# Crystals that contain gallium with a prescribed maximum zone-centre phonon frequency without LO shift

Among 13 crystals that contain gallium, one with a maximum zone-centre phonon frequency without LO shift of 663.38 cm⁻¹, within 20.00 cm⁻¹, is sought. Candidates are calculated one at a time with PET-OMat-S in UPET. Each candidate's mean atomic mass, known beforehand, is given below.

```
candidate              mean atomic mass (u)
GaAlSb2 (P3m1)                           85
GaIn3Bi3As (Pmm2)                       140
Y3Al2GaN6 (P3m1)                         40
AlGa2As2P (Imm2)                         58
Mn6GaBi (P-6m2)                          76
La2Al3Ga3Pd4 (P6/mmm)                    83
V2GaAgO6 (P4/mmm)                        38
ScGa3C3 (P-6m2)                          41
LiGaO2 (P4/mmm)                          27
AlGaIn2Sb3As (Cm)                        96
GaNiCu (P3m1)                            64
Sc5Ga2N7 (R-3m)                          33
Sc3Al2GaN6 (P3m1)                        29
```

Among crystals that contain gallium, a higher mean atomic mass has mostly come with a lower maximum zone-centre phonon frequency without LO shift in earlier results, which guides the selection.

The calculation for GaAlSb2, taken first, yields 302.61 cm⁻¹. This result is too low, so a crystal with a lower mean atomic mass is taken next: LiGaO2, with a mean atomic mass of 27 u. It gives 658.13 cm⁻¹. This is the crystal in question, and no further candidates need be examined.